Locating the biaxial strain in the (100) plane at which NbP (I4_1md) attains a required maximum zone-centre phonon frequency without LO shift

The aim here is to find the biaxial strain in the (100) plane for which NbP (I4_1md) has a maximum zone-centre phonon frequency without LO shift of 391.64 cm⁻¹, to within 1.00 cm⁻¹. Calculations were carried out with VASP at the PBE level. Runs are available at -4.5, -3, -1.5 and 0 % and at no other settings.

The initial setting of -4.5 % results in 410.12 cm⁻¹. Since the first run was made at an extreme setting and the value obtained was too high, the remaining settings all lie on one side. Of these, -3 % is the next, and it gives 400.15 cm⁻¹. A linear estimate based on the last two points places the target near -1.7 %. We therefore ran at -1.5 %, the closest setting available, and obtained 391.32 cm⁻¹. With the target of 391.64 cm⁻¹ now matched within the tolerance, the search ends after three runs.